# Finding the pressure that gives AgCl (rock salt) a wanted volume per atom

We want to find the pressure at which AgCl (rock salt) attains a volume per atom of 19.6 Å³, to within 0.1 Å³. This is done with a series of calculations using PET-OMAD-S in UPET. A run is possible at each of 0, 2, 4 and 6 GPa, and these are the only settings we can use.

A first calculation at 6 GPa returns 18.5 Å³. The result up to this point is too low. It is known that pressure lowers the volume per atom, so the setting has to be shifted accordingly, and with 4 GPa the calculation gives 19.0 Å³. Drawing a straight line through the two latest results, we expect the target near 1.6 GPa. We therefore run at 2 GPa, the closest setting available, and obtain 19.5 Å³. That is within the tolerance around the target of 19.6 Å³, which brings the search to an end.